This section asks one question. What biaxial strain in the (001) plane gives AlAg2BS4 (I-4) a band gap of 2.09 eV, within 0.01 eV? Runs with optB88-vdW in SIESTA settle it. Only the settings -1.5, -0.75, 0, +0.75 and +1.5 % are available for runs.

First, a run at 0 %. It gives 2.07 eV.

This value is too low. With only one run, the direction is open. A second run at -0.75 % gives 2.09 eV. This matches the target within the tolerance, so the search ends after two runs.